For Rb2NiO2 (I4/mmm) I wanted the share of Rb replaced by K at which the lattice parameter a reaches 4.2433 Å, within 0.0100 Å. I searched for it with PBE calculations in VASP 6.6.1. The available settings are 0, 25, 50, 75 and 100 %. No runs are possible between or beyond these values.

I started at 75 %, which gave 4.0829 Å. The value is too low, and one run alone does not show the direction. A second run at 100 % gave 4.0166 Å. Drawing a straight line through the last two results, I expected the target near 15 %. The closest setting I could use was 25 %, which gave 4.1965 Å. A straight line through the last two runs reaches the target at about 5 %. The nearest setting available is 0 %, and it gave 4.2451 Å. Since this lies within the tolerance, no further runs were needed. The search took four runs in total.

The runs described above appear in the table below, earliest first.

| share replaced (%) | a (Å) |
|---|---|
| 75 | 4.0829 |
| 100 | 4.0166 |
| 25 | 4.1965 |
| 0 | 4.2451 |